The question for this entry: at which biaxial strain in the (0001) plane does the band gap of Se (P3_121) reach 0.31 eV, within 0.02 eV? We answer it with PBE+D3(BJ)+SOC calculations in VASP 6.6.1. The atomic positions and cell shapes used here were obtained earlier with PBE+D3(BJ). Runs are possible only at -1.2, 0, +1.2 and +2.4 %.

Our first setting is -1.2 %. It gives 0.21 eV. With the first run at an end of the range and its value too low, there is just one side left to search. Next in line is 0 %, giving 0.32 eV. This is close enough to the target of 0.31 eV, and the search stops after two runs. Interpolation between our runs puts the exact value of 0.31 eV at roughly -0.11 %.